The goal is a band gap of 1.6 eV, to within 0.2 eV, among 15 crystals that contain lithium. Candidates are calculated one after another with HSE06 in VASP 6.6.1. The calculations use structures relaxed previously with PBEsol. The mean atomic mass of each candidate, known beforehand, is listed below.

| candidate | structure | mean atomic mass (u) |
|---|---|---|
| LiScSe2 | P-6m2 | 52 |
| LiBiS3 | R-3c | 62 |
| Li3SbO4 | I4/mmm | 26 |
| Li2NbBiO6 | C2/m | 41 |
| LiTeH | Pmc2_1 | 45 |
| KLiTe2 | P6_3/mmc | 75 |
| NaLi2Sc3N3Cl3 | Cm | 27 |
| Li2O | Pn-3m | 10 |
| LiMgAs | P4/nmm | 35 |
| LiZnN | half-Heusler | 29 |
| LiScS2 | P-6m2 | 29 |
| Li2TiO3 | C2/c | 18 |
| Li5PS4Cl2 | Amm2 | 22 |
| LiSbSe2 | I4_1/amd | 72 |
| LiNbO3 | R-3c | 30 |

In earlier results for crystals that contain lithium, mean atomic masses and band gaps mostly move in opposite directions: a higher mean atomic mass, a smaller band gap. The selection follows this trend.

First run: LiTeH, giving 2.8 eV.

Too high, so next comes a crystal with a higher mean atomic mass: LiBiS3, at 62 u. It gives 0.0 eV.

From the last two results, a linear estimate puts the target near a mean atomic mass of 52 u. The next candidate is therefore LiScSe2, with 52 u. It gives 1.5 eV.

This crystal matches the target value 1.6 eV, so the search stops after three runs.